### Adjusting the biaxial strain in the (001) plane to reach a wanted volume per atom in Li2CN2 (I4/mmm)

We want the biaxial strain in the (001) plane at which Li2CN2 (I4/mmm) has a volume per atom of 11.55 Å³. A deviation of up to 0.02 Å³ is acceptable. The calculations use PBEsol in Quantum ESPRESSO 7.5. Only the settings -1, -0.5, 0, +0.5 and +1 % are available for the calculations.

At 0 %, the calculation gives 11.63 Å³.

We have a value that is too high. It is known that stretching a crystal usually gives it more volume. That points the search toward −0.5 %. With −0.5 % we obtain 11.55 Å³.

This lies within the tolerance, so we are done.